This search targets a band gap of 2.97 eV, within 0.10 eV, among 11 crystals of space group P6_3mc. Each candidate is calculated separately with HSE06 in VASP. Before the calculations, each crystal structure was relaxed with r2SCAN. Known values of mean atomic mass for the candidates are as follows.

| candidate | mean atomic mass (u) |
|---|---|
| CaAlAsO | 39.5 |
| ZnSe | 72.2 |
| AlGaInAs3 | 72.7 |
| AlGaInP3 | 50.7 |
| LiCdSb | 80.4 |
| Sr2AlInSn2 | 92.4 |
| CuSeCN | 42.1 |
| GeC | 42.3 |
| SnC | 65.4 |
| CaAlBiO | 73.0 |
| CaAlPO | 28.5 |

Guided by earlier results for crystals of space group P6_3mc, in which the band gap is mostly smaller where the mean atomic mass is higher, the search proceeds accordingly.

First, AlGaInAs3 is calculated, yielding 0.97 eV. The result falls short of the target. We turn to CuSeCN, whose mean atomic mass is lower at 42.1 u, and obtain 3.14 eV. A linear estimate from the last two results places the target near a mean atomic mass of 44.5 u. The closest remaining candidate, GeC at 42.3 u, yields 3.02 eV. The search concludes with this crystal, which matches the target.